The aim is to find the pressure at which the entropy at 298 K of In2Au (antifluorite) reaches 44.83 J/(K·mol of atoms), to within 0.10 J/(K·mol of atoms). Calculations with PBEsol in VASP are used for this. The choice of setting is confined to 0, 1, 2, 3 and 4 GPa.

First run: 46.73 J/(K·mol of atoms) at 0 GPa. An extreme setting was tried first and gave too high a value. The remaining options all lie on one side, so 1 GPa comes next: 46.05 J/(K·mol of atoms).

By a linear estimate the target lies at about 2.8 GPa. The nearest setting is 3 GPa, and it returns 44.87 J/(K·mol of atoms). That is close enough to 44.83 J/(K·mol of atoms), and the search finishes here.